Sought here is a crystal among 8 films that contain aluminium with an ionisation energy of 5.55 eV, within 0.03 eV. Values come from r2SCAN in VASP, one candidate at a time. Geometries come from an earlier relaxation with PBE.

From earlier calculations, each candidate has a known band gap:

```
candidate	crystal structure	film	band gap (eV)
Al2GaSb2As(11-20)	P3m1	8.6 Å	1.077
Al10Ga5Sb6As9(100)	–	10 Å, Sb at the surface	0.605
AlInSbAs(11-20)	R3m	8.8 Å	1.210
AlN(10-10)	wurtzite	8.1 Å	3.017
Al2PN(11-20)	P3m1	8.7 Å	1.531
AlIn4As3P2(11-20)	R3m	8.5 Å	1.444
Al2InP3(100)	Cmc2_1	17.9 Å	2.024
AlGa2SbAs2(100)	I-4m2	8.4 Å	1.056
```

For films that contain aluminium, a larger band gap has mostly gone with a higher ionisation energy in earlier results. The choice is guided by that.

1. For Al2GaSb2As(11-20), the first candidate, the ionisation energy is 5.12 eV.
2. Too low. Turning to a larger band gap, the next candidate is Al2PN(11-20) (1.531 eV), which gives 5.27 eV.
3. That is too low, so a crystal with a larger band gap is next: Al2InP3(100), whose band gap is 2.024 eV. It gives 5.89 eV.

Between 1.531 eV and 2.024 eV is where the band gap of the wanted crystal should lie, judging by the results so far and the rule used for the search. No untried candidate lies in that range, so the search ends without a result. The closest value, 5.27 eV, belongs to Al2PN(11-20).